I search for the strain along [110] under uniaxial stress that gives SiO2 (rutile) a density of 4.42 g/cm³, within 0.01 g/cm³. The runs use non-SCC DFTB in DFTB+ 25.1. I can run the calculations at 0, +1.5, +3 and +4.5 % and at no other settings.

Starting at +3 %, I get a value of 4.36 g/cm³. The value so far is too low. Since stretching a crystal usually lowers its density, I move to +1.5 %, which gives 4.40 g/cm³. Since the last step goes the right way without getting there, I try 0 %, further on, and get 4.45 g/cm³. Although 4.42 g/cm³ falls between the results for the neighbouring settings 0 % and +1.5 %, neither of them comes within the tolerance, so the search ends without a match. Of the two, +1.5 % comes closest with 4.40 g/cm³, and interpolating linearly between them puts the target near +0.9 %.

The table below lists all the runs I describe above, in the order I ran them.

```
strain (%)  density (g/cm³)
3                      4.36
1.5                    4.40
0                      4.45
```